## Mean nearest-neighbour distance of WN (WC type) as a function of biaxial strain in the (0001) plane

At which biaxial strain in the (0001) plane does the mean nearest-neighbour distance of WN (WC type) come to 2.1764 Å, within 0.0008 Å? I used PBEsol calculations in VASP 6.6.1 to find out. Calculations are possible at -1.6, -0.8, 0, +0.8 and +1.6 % only, and at no other setting.

I started at -0.8 %, which gives 2.1807 Å. So far the value is too high. Since stretching a crystal usually moves its atoms apart, I moved to -1.6 %, which gives 2.1766 Å. This is within the tolerance, so I ended the search here.